At which strain along [0001] under uniaxial stress does the volume per atom of Al2AsP (R3m) reach 21.289 Å³, within 0.040 Å³? Calculations with GFN1-xTB in tblite answer this. The available settings are limited to -3, -1.5, 0, +1.5 and +3 %.

The first run, at 0 %, gives 21.448 Å³. It is known that stretching a crystal usually gives it more volume. The value so far being too high, −1.5 % was chosen next and gave 21.272 Å³. This lies within the tolerance of the target, so the search ends.